The question is at which biaxial strain in the (10-10) plane the strain normal to the plane of NbN (WC type) reaches -0.74 %, within 0.10 %. I answer it with PET-OMat-S calculations in UPET 0.3.1. The set of settings I can compute is fixed to -2.4, -1.2, +1.2 and +2.4 %, and no other setting can be checked.

My first calculation is at -1.2 %, with a result of 0.73 %. The last run left the value too high. Given that a crystal that is stretched in a plane usually gets thinner across it, the next setting should be +2.4 %. With it I get -1.34 %. Drawing a straight line through the last two runs puts the target at roughly +1.4 %. I take +1.2 %, the nearest available, and get -0.67 %. That meets the target of -0.74 % within the tolerance, and the search ends after three runs.